# Finding the biaxial strain in the (0001) plane that gives ScInAg2O4 (P-3m1) a wanted volume per atom

The question here concerns ScInAg2O4 (P-3m1): what biaxial strain in the (0001) plane brings its volume per atom to 14.436 Å³, give or take 0.040 Å³? Calculations with PBEsol, carried out in VASP, provide the answer. The settings available for the runs are limited to -1, 0, +1 and +2 %.

The search opens with a run at 0 %, and the result is 14.102 Å³. The result up to this point is too low. It is known that stretching a crystal usually gives it more volume, so the setting has to be shifted accordingly, and with +2 % the calculation gives 14.514 Å³.

The results at 0 % and +2 % fall on either side of the target. A run at +1 %, in between, yields 14.308 Å³. Although the target of 14.436 Å³ lies between the results for +1 % and +2 %, which are neighbours among the available settings, neither result is within the tolerance, so no setting meets the requirement. The nearest is +2 %, giving 14.514 Å³. Interpolating linearly between the two suggests that the target would be reached at roughly +1.6 %.